### Biaxial strain in the (0001) plane and the mean nearest-neighbour distance of Ge2As2Te5 (P-3m1)

We search for the biaxial strain in the (0001) plane that brings the mean nearest-neighbour distance of Ge2As2Te5 (P-3m1) to 2.8913 Å within 0.0020 Å, using rev-vdW-DF2 in VASP. We can run calculations only at -3, -2, -1 and 0 %.

Starting at 0 %, the result is 2.9152 Å.

The current result is too high, and stretching a crystal usually moves its atoms apart. The search therefore tries -2 % next and obtains 2.8917 Å.

This meets the target: -2 % gives 2.8917 Å, after two runs.